This section finds the biaxial strain in the (001) plane that gives TiO2 (Fd-3m) a band gap of 3.22 eV. The tolerance is 0.01 eV. LDA calculations in VASP 6.6.1 are used. Only the settings 0, +0.75, +1.5 and +2.25 % can be used.

First run: 0 %, giving 3.30 eV. The starting setting was at the edge of the range, and its value is too high. So the search can only move one way. Next is +0.75 %, with a result of 3.27 eV. Drawing a straight line through the last two results gives about +2.00 %. At +2.25 %, the nearest setting, the result is 3.18 eV. From a straight line through the last two points, the target lies at about +1.58 %. The run at +1.5 % gives 3.23 eV. This is within the tolerance, so the search ends.